The aim is to find the biaxial strain in the (11-20) plane at which B2PN (R3m) has a maximum zone-centre phonon frequency without LO shift of 994 cm⁻¹, within 2 cm⁻¹. The runs were made with PET-MAD-S 1.6 in UPET. The choice is limited to -0.8, 0, +0.8 and +1.6 %, since these are the only settings at which runs can be made.

The search starts at -0.8 %, with a result of 1029 cm⁻¹. The search began at the edge of the available settings, where the result came out too high. This leaves one direction open, and the run with +0.8 % gives 994 cm⁻¹. The target, 994 cm⁻¹, is reached within the tolerance, so the search ends.